The aim is to find the biaxial strain in the (100) plane at which the volume per atom of NiPtSiGe (Pm) reaches 14.580 Å³, within 0.020 Å³. Calculations with PET-OMat-S in UPET answer this. The available runs cover the settings -2, -1, 0, +1 and +2 %. No other setting can be run.

The search begins at 0 %, which gives 14.464 Å³. The last result was too low. The correction follows from the fact that stretching a crystal usually gives it more volume. The next run was made at +2 %. This gave 14.697 Å³.

Drawing a straight line through the last two points places the target near +1.0 %. At +1 %, the nearest setting, the result is 14.582 Å³. This value is within the tolerance. The search ends after three runs.